Search over the biaxial strain in the (001) plane for a target volume per atom of CoPd (Pmma)

The question addressed here was at which biaxial strain in the (001) plane the volume per atom of CoPd (Pmma) would equal 12.6 Å³ to within 0.1 Å³. It was answered with MEAM calculations in LAMMPS 22 Jul 2025. The grid of settings comprised -3, -1.5, 0, +1.5 and +3 % only.

At -3 %, the initial calculation yielded 12.3 Å³. The value obtained so far was too low. Since stretching a crystal usually gives it more volume, the next run used 0 %, which gave 12.9 Å³.

From the last two points, a linear estimate put the target at roughly -1.5 %. The closest setting, -1.5 %, was used next and gave 12.6 Å³. With this result inside the tolerance, the search ended.